Finding the pressure that gives Lu (hcp) a target density of states near the Fermi level

The question here is at which pressure the density of states near the Fermi level of Lu (hcp) reaches 1.636 states/eV per atom, within 0.005 states/eV per atom, and we answer it with PBE calculations in Elk 10.4.9. These calculations start from structures that had already been relaxed with PBEsol. Only the settings 0, 2, 4 and 6 GPa are available for runs, so the search is limited to these.

The search begins at 4 GPa, where the value is 1.561 states/eV per atom.

The value is too low, and one run cannot show which direction helps, so we add a run at 6 GPa, giving 1.544 states/eV per atom.

That moved away from the target, so we turn around and try 2 GPa, which yields 1.589 states/eV per atom.

The direction is right but the step was too small. Going further to 0 GPa gives 1.635 states/eV per atom.

With that, the result sits within the tolerance of the target, and the search closes after four runs.

The runs discussed so far are summarised below, from first to last.

| pressure (GPa) | DOS within 0.2 eV of the Fermi level (states/eV per atom) |
|---|---|
| 4 | 1.561 |
| 6 | 1.544 |
| 2 | 1.589 |
| 0 | 1.635 |